## A prescribed Young's modulus for CdTe (zinc blende) and the share of Cd replaced by Zn required to reach it

It is asked at which share of Cd replaced by Zn the Young's modulus of CdTe (zinc blende) reaches 42.26 GPa, within 1.00 GPa. The question is answered by calculations with PET-OMAD-S in UPET. The settings open to calculation are restricted to 0, 25, 50, 75 and 100 %.

The search is begun at 0 %, where 36.88 GPa is obtained. The first run was made at the outermost setting available, and the value it gave lies below the target. Only settings on one side therefore remain, and the next run is made at 25 %, which gives 42.81 GPa. Since this falls within the tolerance, the search is complete, two runs having been made. Interpolated between the runs, the setting for exactly 42.26 GPa is about 22.7 %.